To locate the share of P replaced by Sb giving a volume per atom of 22.2 Å³ (within 0.4 Å³) for ZnSnP2 (I-42d), a series of PET-OMAD-S calculations was run in UPET. The grid of settings comprised 0, 25, 50, 75 and 100 % only.

The search began at 100 %, where the value was 30.9 Å³. Since the result from the extreme setting used first was too high, all remaining candidates lay on one side of it. The run with 50 % followed and yielded 26.1 Å³. According to a linear estimate based on the last two runs, the target lay at about 9 %. The next run was therefore made at 0 %, giving 22.3 Å³. This was within the tolerance, and the search ended.